Among 11 crystals of three elements, we look for a mean nearest-neighbour distance of 2.4132 Å within 0.0200 Å, running PBEsol calculations in VASP for one candidate at a time.

Each candidate comes with a known mean atomic mass, listed below.

| candidate | mean atomic mass (u) |
|---|---|
| GeAsO3 (Fm-3m) | 39.1 |
| K2SnF6 (P-3) | 34.5 |
| YZrN2 (R-3m) | 52.0 |
| MnCdS2 (Cm) | 57.9 |
| In5AsP4 (Cm) | 77.3 |
| ZnBiF6 (R-3) | 48.5 |
| LiSbS2 (P4/mmm) | 48.2 |
| Ni3Pd3Si2 (Pmmm) | 68.9 |
| SnCN2 (R-3m) | 39.7 |
| WMoS4 (Cmmm) | 68.0 |
| Sr2HgN2 (I4/mmm) | 80.8 |

Earlier results for crystals of three elements show that those with a higher mean atomic mass mostly have a larger mean nearest-neighbour distance, and this guides the choice.

Our first calculation, for YZrN2, yields a mean nearest-neighbour distance of 2.3144 Å.

The last value lies below the target, so the next candidate needs a higher mean atomic mass. We choose MnCdS2 (57.9 u), which gives 2.4183 Å.

This crystal meets the criterion, and the search closes.